Adjusting pressure to reach a chosen volume per atom for AlFe3 (Fm-3m)

For AlFe3 (Fm-3m), at which pressure does the volume per atom come to 11.351 Å³ within 0.030 Å³? This is settled by PBEsol calculations in GPAW 26.7.0. Runs can only be done at 0, 2.5, 5 and 10 GPa. Nothing in between is available.

At 0 GPa the calculation returns 11.486 Å³.

2.5 GPa was chosen next because pressure lowers the volume per atom and the last value was too high. It comes out at 11.341 Å³.

This meets the target of 11.351 Å³ to within the tolerance, and the search ends.